We look for the pressure at which ZnSO4 (F-43m) has a mean nearest-neighbour distance of 1.532 Å, within 0.001 Å, and run PBE calculations in Quantum ESPRESSO to find it. A run is possible at 0, 1.5, 3, 4.5 and 6 GPa, and at no setting in between or beyond.

Starting at 0 GPa, the calculation gives 1.550 Å. So far the result is too high. Because pressure usually brings the atoms closer together, the next run uses 1.5 GPa and obtains 1.543 Å. A linear estimate from the last two runs puts the target near 3.9 GPa. We run at 4.5 GPa, the closest setting available, and obtain 1.532 Å. This value falls within the tolerance of the target, so the search ends here after three runs.